I want to find which of the 15 crystals that contain zinc reaches a refractive index of 2.079, within 0.040. To answer this I calculate one candidate at a time with PBEsol in the unnamed plane-wave code. I collected the band gap of the candidates from earlier calculations in the following table.

| candidate | structure | band gap (eV) |
|---|---|---|
| CaMg2ZnCd2Se6 | Cm | 1.453 |
| MgZn3C4N8 | R-3m | 1.921 |
| ZrTi2Zn3N6 | P31m | 1.377 |
| MgZnSeS | Cc | 2.211 |
| Zn2GaAgS4 | I-42m | 1.454 |
| ZnBe2Cd3Te6 | P1 | 1.355 |
| ZnO2 | Pa-3 | 2.223 |
| Mg2Zn2SiSnO8 | Imm2 | 1.875 |
| MgZnAlCuTe4 | I-4 | 1.325 |
| Mg3ZnSi2O8 | R-3m | 3.655 |
| Zn2AlAgS4 | I-42m | 1.816 |
| SrZnF4 | Cmc2_1 | 4.358 |
| CaZnSi2O6 | C2/c | 4.146 |
| ZnBeS2 | I-42d | 2.973 |
| MgZnSe2 | Pmc2_1 | 1.812 |

Earlier results for crystals that contain zinc show that those with a larger band gap mostly have a lower refractive index. This relation guides the choice among the candidates. The first candidate is MgZnSe2, with a refractive index of 2.423. The value lies above the target, which points to a larger band gap. The next candidate is ZnO2, with 2.223 eV, and it yields 2.059. This is the crystal I was looking for, so the search ends here.